The biaxial strain in the (10-10) plane at which SiSn3O8 (R-3) reaches a target strain normal to the plane

Runs with PBE in VASP are used to determine the biaxial strain in the (10-10) plane at which SiSn3O8 (R-3) has a strain normal to the plane of 1.2 %, within 0.2 %. Results can only be obtained for -3, -1.5, +1.5 and +3 %.

The search begins at +3 %, which gives −2.1 %. At this stage the result is too low. It is known that a crystal that is stretched in a plane usually gets thinner across it, so the search moved to +1.5 %, which gave −1.0 %. A straight line through the last two runs reaches the target at about −1.5 %. The nearest available setting is −1.5 %, which gives 1.1 %. This meets the target within the tolerance, so the search is complete after three runs.